Which of the crystals of space group C2/m has the wanted minimum direct gap

The aim is to find, among 11 crystals of space group C2/m, one with a minimum direct gap of 0.6 eV, within 0.1 eV. Candidates are calculated one at a time with HSE06@PBE in GPAW. The crystal structures had been relaxed with PBE+D3(BJ) before these calculations. For every candidate, the mean atomic mass is known in advance:

```
candidate    mean atomic mass (u)
Sn2Se3S                        84
GaAgBr4                        83
Bi4TeSe5                      136
ZnSnO3                         46
SbBr3                          90
Hg3Bi2S2Cl8                    91
MgZnH4O4                       16
As2Te3                        107
InTe                          121
Hf2SnS6                        74
BiI3                          147
```

Earlier results for crystals of space group C2/m show that those with a higher mean atomic mass mostly have a smaller minimum direct gap, and this guides the choice.

For the first candidate, GaAgBr4, the result is 2.4 eV.

InTe follows, as its mean atomic mass of 121 u is higher and the last result was too high. The result is 0.6 eV.

With the target of 0.6 eV met within the tolerance, this crystal is the one that was looked for.